Which of the 12 films with (0001) faces has a surface energy of 0.32 J/m²? A result within 0.08 J/m² is accepted, and the surface energy is obtained for each candidate separately from r2SCAN calculations in GPAW. The following values of the mean nearest-neighbour distance are available from earlier calculations.

\begin{tabular}{lrrr}
\hline
candidate & crystal structure & film & mean nearest-neighbour distance (Å) \\
\hline
Na3Bi(0001) & P6\_3/mmc & 14.4 Å & 3.16 \\
La(0001) & hcp & 8.9 Å & 3.71 \\
WMo2(0001) & CdI2 type & 5.4 Å & 2.53 \\
Zr(0001) & P6/mmm & 8.3 Å & 2.98 \\
WSi2(0001) & P6\_222 & 11.0 Å & 2.50 \\
Bi(0001) & R-3m & 15.5 Å & 3.07 \\
Hf(0001) & hcp & 10.0 Å & 2.99 \\
Te(0001) & P3\_121 & 6.0 Å & 3.10 \\
NbSi2(0001) & P6\_222 & 11.0 Å & 2.58 \\
Cu(0001) & hcp & 16.5 Å & 2.53 \\
Li(0001) & hcp & 5.0 Å & 2.96 \\
Ag(0001) & P6\_3/mmc & 4.7 Å & 2.91 \\
\hline
\end{tabular}

Earlier results for films with (0001) faces show that those with a larger mean nearest-neighbour distance mostly have a lower surface energy. This is used to guide the choice of the next candidate.

For WSi2(0001), taken first, the surface energy comes out as 2.02 J/m². This is too high, so a crystal with a larger mean nearest-neighbour distance is taken next: Te(0001), whose mean nearest-neighbour distance is 3.10 Å. It gives 0.29 J/m². The search is concluded here, as this crystal gives the required value.